A worked search: density of states near the Fermi level across films that contain cobalt

In this example we search 11 films that contain cobalt for one with a density of states near the Fermi level of 1.11 states/eV per atom, within 0.03 states/eV per atom. Each candidate's density of states near the Fermi level is calculated in turn with LDA in SIESTA 5.4.2. Earlier calculations provide the following values of the mean nearest-neighbour distance for the candidates.

| candidate | crystal structure | film | mean nearest-neighbour distance (Å) |
|---|---|---|---|
| CoAg(001) | – | 8 Å, Co at the surface | 2.589 |
| CoReB(100) | – | 8 Å, Co at the surface | 2.116 |
| CoNi3Si4(001) | – | 11 Å, Co at the surface | 2.237 |
| CoCu(11-20) | WC type | 8.6 Å | 2.341 |
| Co2PdRe3B3(100) | – | 8 Å, Pd at the surface | 2.133 |
| AlCo(110) | CsCl type | 9.9 Å | 2.392 |
| Co2PtRe3B3(100) | – | 8 Å, Pt at the surface | 2.142 |
| Co3TeSe3(001) | – | 11 Å, Te at the surface | 2.313 |
| CoNiSi2(010) | Pmn2_1 | 5.2 Å | 2.250 |
| CoNi(110) | P4/mmm | 8.6 Å | 2.366 |
| Fe4Co(001) | I4/mmm | 7.0 Å | 2.380 |

We can use earlier results for films that contain cobalt here: those with a larger mean nearest-neighbour distance mostly have a higher density of states near the Fermi level, so this guides the choice.

The search starts with CoAg(001), for which we obtain 1.79 states/eV per atom. That is too high, so we pick a crystal with a smaller mean nearest-neighbour distance: CoCu(11-20), whose mean nearest-neighbour distance is 2.341 Å. It gives 1.11 states/eV per atom. This lies within the tolerance, so we have found our crystal after two runs.